Which pressure gives BaHfH6 (R-3m) the lattice parameter c we want?

At which pressure does the lattice parameter c of BaHfH6 (R-3m) reach 19.5685 Å, to within 0.0100 Å? Calculations with PBE in the unnamed plane-wave code can answer that. Runs are possible at 0, 1.5, 3 and 6 GPa, and at no other settings.

A first calculation is made at 3 GPa. It returns 19.4963 Å. It is well established that pressure usually shortens the lattice parameters. Given that the current value is too low, 0 GPa is the natural next choice, and it yields 19.6517 Å.

A straight line through the last two runs reaches the target at about 1.6 GPa. The nearest available setting is 1.5 GPa, which gives 19.5709 Å. That is within the tolerance, so the search ends after three runs.